Calculations with PBE+D3(BJ) in SIESTA are made, candidate by candidate, to find which of 11 films with (11-20) faces reaches an ionisation energy of 6.087 eV within 0.060 eV. The calculations were performed on structures relaxed in advance with PBE. For each candidate, the band gap has been obtained in earlier calculations. The values are as follows.

\begin{tabular}{lrrr}
\hline
candidate & crystal structure & film & band gap (eV) \\
\hline
LiInTe2(11-20) & P3m1 & 4.6 Å & 2.114 \\
MgZnO2(11-20) & R-3m & 7.6 Å & 0.724 \\
AlGa2As2P(11-20) & P3m1 & 6.0 Å & 0.426 \\
SrMg2N2(11-20) & P-3m1 & 3.6 Å & 0.681 \\
MgAlInO4(11-20) & R3m & 6.6 Å & 1.788 \\
AlGaPN(11-20) & R3m & 5.3 Å & 0.653 \\
Zn3CdS4(11-20) & P3m1 & 3.9 Å & 3.081 \\
GaInAs2(11-20) & R3m & 10.6 Å & 0.819 \\
ZnS(11-20) & R3m & 3.8 Å & 3.539 \\
Al4C3(11-20) & R-3m & 6.7 Å & 1.445 \\
In5As3P2(11-20) & R3m & 6.5 Å & 0.656 \\
\hline
\end{tabular}

Among films with (11-20) faces, a larger band gap has mostly gone with a higher ionisation energy in earlier results. The choice of candidate is guided by this. Calculation of the first candidate, In5As3P2(11-20), yields 4.935 eV. As the last value lies below the target, LiInTe2(11-20), with a larger band gap of 2.114 eV, follows. It yields 5.664 eV. A straight line through the last two results puts the target at a band gap of about 2.960 eV. Of the remaining candidates, Zn3CdS4(11-20) comes nearest (3.081 eV) and gives 6.072 eV. The crystal sought is thereby found, and no further candidates are examined.